For C (diamond), the share of C replaced by Ge is to be found at which the transverse speed of sound equals 3.411 km/s within 0.100 km/s. To this end, a series of calculations is performed in GPAW with PBEsol. Runs were possible at 0, 25, 62.5, 75 and 100 % only, and the discussion below is confined to these settings.

At 100 %, the initial calculation yields a value of 3.015 km/s.

The value obtained at the extreme setting used first is too low. This leaves only the settings on one side to be examined, beginning with 75 %, for which the calculation gives 3.362 km/s. The deviation from the target is within the tolerance. The search is accordingly complete after two runs.